Target: a density of 4.603 g/cm³ for Cs4CdPb3Br12 (Im-3m), with a tolerance of 0.010 g/cm³. The setting to vary is the biaxial strain in the (001) plane, and the calculations use PBEsol in VASP. Only the settings -1.2, 0, +1.2 and +2.4 % are available, so the search is limited to these values.

At -1.2 %, the first result is 4.888 g/cm³. The value so far is too high. Since stretching a crystal usually lowers its density, we move to 0 %, which gives 4.792 g/cm³. The linear estimate from the last two runs puts the target near +2.4 %. We run at +2.4 %, the closest setting available, and get 4.607 g/cm³. This meets the target of 4.603 g/cm³ within the tolerance. The search is complete.

All runs so far are collected in the following table, in chronological order.

| strain (%) | density (g/cm³) |
|---|---|
| -1.2 | 4.888 |
| 0 | 4.792 |
| 2.4 | 4.607 |